The task is to find a crystal with a mean nearest-neighbour distance of 2.826 Å, within 0.030 Å, among 10 crystals that contain niobium. Each candidate is calculated separately with MACE-MPA-0 in MACE. The candidates and their known mean atomic masses appear in the table.

| candidate | mean atomic mass (u) |
|---|---|
| NbPb2SbO6 (Amm2) | 73 |
| NbCdSb2 (P3m1) | 112 |
| Ta3NbO10 (Cm) | 57 |
| Nb4VN5 (I4/mmm) | 49 |
| Ti5NbN6 (P-3m1) | 35 |
| NbAu (P4/mmm) | 145 |
| ZrHfNb2N4 (P3m1) | 64 |
| TiTaNb2Ru4 (Amm2) | 102 |
| Ta3NbSe10 (Cm) | 102 |
| NbV2MoS6 (R3) | 48 |

Earlier results for crystals that contain niobium show that those with a higher mean atomic mass mostly have a larger mean nearest-neighbour distance. This trend guides the choice of the next candidate.

Starting with NbCdSb2, we obtain 2.790 Å. The value lies below the target. A higher mean atomic mass is called for, and NbAu, at 145 u, gives 2.838 Å. The tolerance is satisfied. The search ends with this crystal.